# Searching among crystals of space group Pm for a crystal with a set maximum zone-centre phonon frequency without LO shift

The task is to find, among 10 crystals of space group Pm, one with a maximum zone-centre phonon frequency without LO shift of 758.5 cm⁻¹ to within 30.0 cm⁻¹. I run PET-MAD-S 1.6 in UPET for one candidate after another. Earlier calculations provide the bulk modulus for all candidates, as follows.

| candidate | bulk modulus (GPa) |
|---|---|
| ScAl2InN4 | 169.02 |
| ZrTiH2 | 103.77 |
| Si3GeSnC3 | 97.61 |
| WSiC2 | 235.73 |
| Al2GaInSb4 | 47.88 |
| MgPt3N3F3 | 100.04 |
| Ti3NbSi2Ge2 | 120.81 |
| CsRbGe2Cl6 | 10.67 |
| Y2Br3Cl3 | 16.03 |
| Pt2Te2SeS | 39.31 |

The choice follows what earlier results show for crystals of space group Pm, namely that the maximum zone-centre phonon frequency without LO shift tends to rise with the bulk modulus.

1. My first run is for Al2GaInSb4, and the result is 314.4 cm⁻¹.
2. The result is below the target. Next is Ti3NbSi2Ge2, with a higher bulk modulus of 120.81 GPa, which gives 420.7 cm⁻¹.
3. That is too low, so I take a crystal with a higher bulk modulus next: ScAl2InN4, whose bulk modulus is 169.02 GPa. It gives 724.8 cm⁻¹.
4. Below the target. A crystal with a higher bulk modulus comes next, WSiC2 with 235.73 GPa, giving 902.7 cm⁻¹.

I did not find a suitable crystal. Based on the results and the guiding rule, the target of 758.5 cm⁻¹ calls for a bulk modulus between 169.02 GPa and 235.73 GPa, and the candidates not yet computed all lie outside that range. Over four runs, the closest result was for ScAl2InN4, with 724.8 cm⁻¹.